Among 10 crystals of space group Cm, one with a band gap of 2.824 eV, within 0.100 eV, is sought. The band gap is obtained with r2SCAN in VASP, one candidate per run. The calculations use geometries relaxed earlier with PBE. For each candidate, the mean atomic mass is available in advance:

```
candidate    mean atomic mass (u)
Al4GaBN6                     22.7
SnPb4Te2Se3                 144.0
LuScTa2Se8                  101.1
ZrTi5N4O6                    30.2
Hf2Ta3MoC6                   89.0
Bi3Sb5                      154.5
LuGa3O6                      48.0
Al6Ga2P7N                    33.3
Cd2FeAgTe4                  112.4
ZrHfTi2Si8                   49.2
```

The candidates are crystals of space group Cm. For such crystals of space group Cm, earlier results link a higher mean atomic mass with a smaller band gap in most cases. The choice relies on this link.

The first calculation, for Hf2Ta3MoC6, yields a band gap of 0.000 eV. Below target. Next is Al4GaBN6, chosen for its lower mean atomic mass (22.7 u), with the result 4.279 eV. Fitting a straight line to the last two points gives a target mean atomic mass near 45.2 u. LuGa3O6, with 48.0 u, is the nearest candidate left and gives 2.861 eV. This is within the tolerance. The search ends after three runs with this crystal.